Target minimum direct gap in crystals that contain gallium

Search among 11 crystals that contain gallium for a minimum direct gap of 0.36 eV (tolerance 0.09 eV). Each candidate run separately, LDA in the unnamed code.

Earlier calculations give the following volume per atom for the candidates.

| candidate | structure | volume per atom (Å³) |
|---|---|---|
| AlGa3SbAs3 | Pmm2 | 23.5 |
| AlGaO3 | R3c | 8.8 |
| GaAlN2 | P-4m2 | 10.6 |
| Ga3AsP2 | P3m1 | 20.4 |
| LiGaO2 | P6_3/mmc | 10.4 |
| GaAlAs2 | Cm | 22.1 |
| Ga2SeS | P-6m2 | 22.0 |
| GaAlP2 | Cm | 19.8 |
| Ga5As3P2 | R3m | 21.0 |
| GaAlAs2 | P3m1 | 22.2 |
| Ga2In2N3F3 | R3 | 13.1 |

For crystals that contain gallium, earlier results give a trend: where the volume per atom is larger, the minimum direct gap is mostly smaller. The choice of candidates follows this.

Ga5As3P2 first. Result 0.91 eV.

Above target, so larger volume per atom next: GaAlAs2 (P3m1), volume per atom 22.2 Å³, gives 0.73 eV.

Too high, so the search moves to a larger volume per atom. AlGa3SbAs3, with 23.5 Å³, gives 0.39 eV.

Accepted as the crystal looked for. Total: three runs.